Among 11 crystals that contain calcium, we look for one whose Debye temperature is 553.18 K, give or take 20.00 K, using PBEsol in VASP to calculate one candidate after another.

The following table lists the known mean atomic mass of each candidate.

```
candidate         structure  mean atomic mass (u)
SrCa3Te4              Pm-3m                    90
CaZn2CdO4              Amm2                    43
CaZr2PbO6              Amm2                    53
CaBiAsO6               P312                    47
CaSe3C                 R-3c                    58
Ca3CdO4               Pm-3m                    37
SrCa3Se4              Pm-3m                    65
CaTiO3     cubic perovskite                    27
BaCaTi2O6             Fm-3m                    37
Ca3SnSe4              Pm-3m                    69
Ca6As2PI3              C2/m                    67
```

Within crystals that contain calcium, earlier results link a higher mean atomic mass to a lower Debye temperature in most cases. That link steers the choice. We begin with CaZn2CdO4. Its Debye temperature comes out as 265.00 K. Since the result is too low, the search turns to CaTiO3, whose mean atomic mass is lower at 27 u. Its result is 776.87 K. That is too high, so the next candidate should have a higher mean atomic mass: Ca3CdO4, at 37 u. It gives 556.70 K. That matches the target of 553.18 K within the tolerance, so the search ends with this crystal.